The target is a density of 5.585 g/cm³ for BaCaZr2O6 (P4/mmm), with a tolerance of 0.010 g/cm³. The setting varied is pressure. Each run is a PET-MAD-S 1.6 calculation in UPET. No setting other than 0, 2.5, 5 and 10 GPa is open for a run.

The first calculation is done at 0 GPa. It gives 5.279 g/cm³.
So far the result is too low. Since pressure raises the density, the search moves to 5 GPa. The value there is 5.435 g/cm³.
A linear estimate from the last two runs puts the target near 9.8 GPa. The run is made at 10 GPa, the closest available setting. The result is 5.579 g/cm³.
This is within the tolerance of the target. The search ends.